**Selection among crystals that contain sulfur by density**

Which of 11 crystals that contain sulfur has a density of 4.7 g/cm³, within 0.1 g/cm³? Candidates were calculated one after another with PBE in VASP 6.6.1. The table below lists the known mean atomic mass of each candidate.

<table>
<tr><th>candidate</th><th>structure</th><th>mean atomic mass (u)</th></tr>
<tr><td>Zr2SO3</td><td>Pmm2</td><td>44</td></tr>
<tr><td>In2CuAgSe2S2</td><td>P-4</td><td>78</td></tr>
<tr><td>Zn4TeSeS2</td><td>P3m1</td><td>67</td></tr>
<tr><td>Be3CdSe2S2</td><td>P3m1</td><td>45</td></tr>
<tr><td>KLi4Ag3S4</td><td>P-43m</td><td>43</td></tr>
<tr><td>InS</td><td>Pnma</td><td>73</td></tr>
<tr><td>Zn5CdSe2S4</td><td>P3m1</td><td>60</td></tr>
<tr><td>MgZn4CdSe2S4</td><td>C222</td><td>57</td></tr>
<tr><td>PdSbS</td><td>P2_13</td><td>87</td></tr>
<tr><td>Hf2TiVS8</td><td>Pm</td><td>59</td></tr>
<tr><td>VAlSi2S2</td><td>P4mm</td><td>33</td></tr>
</table>

Among crystals that contain sulfur, a higher mean atomic mass has mostly gone with a higher density in earlier results. The search was guided by this relation.

Starting with Zr2SO3, we obtain a density of 4.3 g/cm³. With the value below the target, we turned to MgZn4CdSe2S4, whose mean atomic mass is higher at 57 u, giving 4.2 g/cm³. For MgZn4CdSe2S4, the value departs from the target despite the rule of thumb, showing that the mean atomic mass is not all that matters. We proceeded with the search. Being too low, the value calls for a higher mean atomic mass. For Zn4TeSeS2, with 67 u, the result is 4.7 g/cm³. Since its value matches the target of 4.7 g/cm³ within the tolerance, this crystal is the one that was looked for.